How the share of P replaced by As can bring VP (NiAs type) to a wanted lattice parameter c

Using VASP with PBEsol, runs at several settings were made to find the share of P replaced by As at which the lattice parameter c of VP (NiAs type) is 6.2503 Å, within 0.0100 Å. Only the settings 0, 33.3, 50, 83.3 and 100 % were available for the runs.

The first run, at 50 %, gives 6.3616 Å. This value is higher than the target, and to find out which way to go a second run was made at 0 %, which gives 6.2501 Å. Since this result lies within the tolerance, the search was complete after two runs.